The task was to identify which of 11 films with (100) faces has an ionisation energy of 6.5 eV within 0.1 eV. The ionisation energy was computed successively for individual candidates with HSE06@PBE in GPAW. The crystal structures had previously been relaxed with r2SCAN.

Values of the band gap from earlier calculations are collected for all candidates in the following table.

| candidate | crystal structure | film | band gap (eV) |
|---|---|---|---|
| Ga2Te5(100) | I4/m | 11.8 Å | 1.714 |
| AlGa2As3(100) | Imm2 | 8.0 Å | 1.755 |
| AlGa2P3(100) | C2 | 17.3 Å | 1.841 |
| AlGa2N3(100) | Imm2 | 6.3 Å | 3.122 |
| SiGe2(100) | Imma | 4.0 Å, H-capped | 2.862 |
| ZrSeO(100) | P4/nmm | 9.1 Å | 2.017 |
| Ga6Sb2AsP3(100) | C2 | 12.3 Å | 1.431 |
| HfO2(100) | P4_2/nmc | 8.8 Å | 4.856 |
| Cd3SeS2(100) | Imm2 | 8.4 Å | 2.420 |
| SiO2(100) | rutile | 12.6 Å | 6.740 |
| CaSO4(100) | Cmcm | 7.0 Å | 7.470 |

For films with (100) faces, earlier results indicate that the ionisation energy is mostly higher where the band gap is larger. The search made use of this relation.

The calculation for AlGa2P3(100), taken first, gives 5.9 eV.

Since the result is too low, Cd3SeS2(100), whose band gap is larger at 2.420 eV, was calculated next, giving 6.5 eV.

This agrees with the target of 6.5 eV within the tolerance, so this crystal is the one sought, identified after two runs.